Calculations with PBEsol in VASP were run to find the pressure that brought the minimum optical phonon frequency of RbKAu2 (Heusler) to 36.6 cm⁻¹ within 0.8 cm⁻¹. Runs were possible only at 0, 1, 2, 3 and 4 GPa.

Run one was done at 4 GPa and gave 46.9 cm⁻¹. The initial setting was at one end of the range, and the result was too high. All remaining candidates lay on one side of it. The next run used 2 GPa and gave 40.6 cm⁻¹. A straight-line estimate through the last two results gave roughly 0.7 GPa. Rounded to the nearest available setting, 1 GPa, this yielded 36.5 cm⁻¹. This satisfied the target value, 36.6 cm⁻¹, within the tolerance. The search was stopped after three runs.